### Which of the crystals of space group R3m has the wanted longitudinal speed of sound

Which of 13 crystals of space group R3m has a longitudinal speed of sound of 4.892 km/s, within 0.100 km/s? The longitudinal speed of sound is calculated for one candidate at a time, with PET-OMAD-S in UPET. Each candidate's mean atomic mass is known in advance. It is given below.

\begin{tabular}{lr}
\hline
candidate & mean atomic mass (u) \\
\hline
AlAgAu & 111 \\
K4CdAsP & 54 \\
Ga3In2Sb5 & 105 \\
Ga4In3Sb2As5 & 89 \\
Ta3Al2Si2C3 & 69 \\
Al2Cu4Pt & 72 \\
Mg2Zn3Te3Se2 & 79 \\
TaAlSiC & 62 \\
Cd5Te2Se2S & 101 \\
Cd2TeSe & 108 \\
Zn3CdTeSe3 & 84 \\
ZnGeN2 & 42 \\
NbSiC2 & 36 \\
\hline
\end{tabular}

For crystals of space group R3m, those with a higher mean atomic mass mostly have a lower longitudinal speed of sound. This guides the choice.

1. We begin with Zn3CdTeSe3 and get 3.950 km/s.
2. Below the target. The next candidate, Ta3Al2Si2C3, has a lower mean atomic mass of 69 u. It gives 5.830 km/s.
3. Linear estimate for the mean atomic mass: about 76 u. Nearest remaining candidate: Mg2Zn3Te3Se2, with 79 u. Result: 3.845 km/s.
4. A straight line through the last two results puts the target at a mean atomic mass of about 74 u. Of those left, Al2Cu4Pt comes nearest, with 72 u. It gives 4.898 km/s.

The result meets 4.892 km/s. This is the crystal we sought, found after four runs.